There are 15 crystals of space group I-42d that contain oxygen to choose from. We want one with a band gap of 2.0 eV, give or take 0.2 eV. We calculate one candidate at a time with r2SCAN in VASP 6.6.1.

We already have the mean nearest-neighbour distance for each candidate from earlier calculations. Here they are.

| candidate | mean nearest-neighbour distance (Å) |
|---|---|
| CO2 | 1.39 |
| Cd2SiO4 | 1.80 |
| Mg2GeO4 | 1.83 |
| GePbH2O4 | 1.45 |
| MgCdO2 | 2.03 |
| NaInO2 | 2.13 |
| ZnBeO2 | 1.74 |
| ZnCuO2 | 1.96 |
| BaGeH2O4 | 1.47 |
| Zn2GeO4 | 1.82 |
| SiO2 | 1.61 |
| Mg2SiO4 | 1.73 |
| Mg2SnO4 | 1.96 |
| CaGeH2O4 | 1.43 |
| GaAgO2 | 1.98 |

The choice was guided by earlier results for crystals of space group I-42d that contain oxygen. In that group, those with a larger mean nearest-neighbour distance mostly have a smaller band gap.

First we calculate GaAgO2. It gives 0.4 eV. The value is too low, so the next crystal needs a smaller mean nearest-neighbour distance. We try Cd2SiO4 (1.80 Å) and get 2.1 eV. The value is close enough to 2.0 eV. This crystal is the answer.